At which pressure does the maximum zone-centre phonon frequency without LO shift of WMoO6 (P4mm) come to 963.63 cm⁻¹, within 2.00 cm⁻¹? We answer this with MACE-MPA-0 calculations in MACE. The settings we can compute are limited to 0, 1.5, 3, 4.5 and 6 GPa.

Our first run is at 3 GPa and gives 985.34 cm⁻¹. We are above the target but do not yet know which way to go, so we also run at 4.5 GPa. That gives 996.64 cm⁻¹.

A straight line through the last two runs reaches the target at about 0.1 GPa. The nearest available setting is 0 GPa, which gives 964.39 cm⁻¹. This is close enough to the target of 963.63 cm⁻¹, and the search ends after three runs.